So we have 10 crystals that contain lanthanum to pick from. Target effective electron mass: 1.2 mₑ, tolerance 0.1 mₑ. Calculations are PBE in VASP 6.6.1, one crystal at a time.

First, the band gap of each candidate. These come from earlier calculations.

\begin{tabular}{lrr}
\hline
candidate & structure & band gap (eV) \\
\hline
LaAl2BiO6 & P4/nbm & 2.873 \\
LaTa2AlO8 & Cm & 3.385 \\
LaYMgO4 & I4mm & 2.829 \\
NaLaTi2O6 & Imm2 & 2.075 \\
La3AlO6 & R-3 & 3.964 \\
LaGaO3 & R-3c & 3.327 \\
LaAl2AsO6 & R32 & 1.116 \\
SrLa2SnO6 & R32 & 1.607 \\
LaInCu2O4 & C2/m & 1.090 \\
SrLaTlWO6 & F-43m & 2.272 \\
\hline
\end{tabular}

For crystals that contain lanthanum, a larger band gap mostly goes with a larger effective electron mass. That is what earlier results show. So it guides our choice. Let's begin with LaAl2AsO6. We get 0.4 mₑ. Below target. Next is LaYMgO4, whose band gap is larger, at 2.829 eV. We get 0.6 mₑ. The value is too low, so we move to a larger band gap. We take La3AlO6 (3.964 eV) and get 1.9 mₑ. Linear estimate: a band gap of about 3.353 eV. Closest remaining: LaGaO3, at 3.327 eV. Value: 0.5 mₑ. A linear estimate from the last two results says: band gap near 3.646 eV. The nearest candidate left is LaTa2AlO8, with 3.385 eV. Result: 1.2 mₑ. That is close enough to 1.2 mₑ. We are done after five runs.